Which of 10 crystals of space group Amm2 that contain sulfur has a density of 4.443 g/cm³, within 0.100 g/cm³? Candidates are calculated one after another with PBE in the unnamed plane-wave code. The following table gives the mean atomic mass of each candidate, known in advance.

```
candidate     mean atomic mass (u)
ZrHfTi2S8                       52
ZnCd3SeS3                       72
Rb5LiS6                         52
Cs5LiS6                         72
Zn2Cd2SeS3                      66
MnCdCu4Sn2S8                    57
K5LiS6                          33
Zn4SeS3                         55
Na5LiS6                         26
MgCdSn2PbS5                     74
```

In choosing among the candidates, use is made of the observation that, for crystals of space group Amm2 that contain sulfur, a higher mean atomic mass mostly goes with a higher density. The first candidate is Zn2Cd2SeS3, with a density of 4.630 g/cm³. The result is too high. MnCdCu4Sn2S8, whose mean atomic mass is lower at 57 u, follows and gives 4.471 g/cm³. This matches 4.443 g/cm³ within the tolerance, so the search is concluded with this crystal.